On the isotropic strain required for a given shortest interatomic distance of Au (fcc)

For Au (fcc), the isotropic strain is sought at which the shortest interatomic distance comes to 2.906 Å, within 0.006 Å. Each run is a calculation with PBEsol in the unnamed plane-wave code. The set of settings at which calculations were possible is limited to -3, -2.5, -2, -1.5, -1, -0.5, 0, +0.5, +1, +1.5, +2, +2.5 and +3 %.

At +2 %, the initial run yields 2.945 Å. At this stage the result is too high. It is known that stretching the lattice lengthens the bonds, and the search therefore moves to +1.5 %. This setting gives 2.930 Å. A straight line through the preceding two runs meets the target at approximately +0.70 %. Since +0.5 % is the nearest setting available, the calculation is made there, giving 2.902 Å. With this result inside the tolerance, the search is complete after three runs.